Which biaxial strain in the (0001) plane gives AlInAsP (R3m) an in-plane stress of -3.13 GPa, to within 0.30 GPa? Calculations with PBEsol in VASP are used to find out. Consider only -2, -1, +1 and +2 %, since runs at any other setting are not possible here.

Start with -1 %. The result is -1.47 GPa. The current result is too high. It is known that more stretching needs more tensile stress. The search therefore moves to -2 %, which gives -3.03 GPa. The result is within the tolerance of the target value, so no further run is needed. The search took two runs.